## Screening of crystals that contain tungsten for a given minimum direct gap

We sought the crystal among 9 crystals that contain tungsten whose minimum direct gap is 1.417 eV, within 0.030 eV. The minimum direct gap was calculated for one candidate at a time with GLLB-SC in GPAW. The calculations used structures that had previously been relaxed with r2SCAN+rVV10. The mean atomic mass of each candidate is already known and is listed below.

| candidate | mean atomic mass (u) |
|---|---|
| WMoTeSe3 (Cm) | 107 |
| WCl6 (Im-3m) | 57 |
| WSe2 (P6_3/mmc) | 114 |
| W2TeSe3 (P3m1) | 122 |
| WMo3Se8 (Pmm2) | 92 |
| W4TeS7 (R3m) | 91 |
| W2Mo2Se7S (P3m1) | 95 |
| W2Te2SeS (P3m1) | 122 |
| WTe2 (P6_3/mmc) | 146 |

For crystals that contain tungsten, earlier results indicate that the minimum direct gap is mostly smaller where the mean atomic mass is higher. The choice of candidates follows this trend.

The first calculation, for WSe2, gave 1.894 eV. To lower the result, the next candidate needed a higher mean atomic mass. W2TeSe3, with 122 u, gave 1.399 eV. It is therefore the crystal that was looked for. The search required two runs.